We seek the biaxial strain in the (001) plane that brings the volume per atom of PbTe (rock salt) to 37.21 Å³. The tolerance is 0.20 Å³. Calculations use PBE in GPAW. Calculations are available only at -1.5, 0, +1.5 and +3 %.

The first run, at 0 %, gives 35.21 Å³.
The value so far is too low. Since stretching a crystal usually gives it more volume, the next run uses +3 %. It gives 37.23 Å³.
This value is close enough to 37.21 Å³. The search is complete after two runs.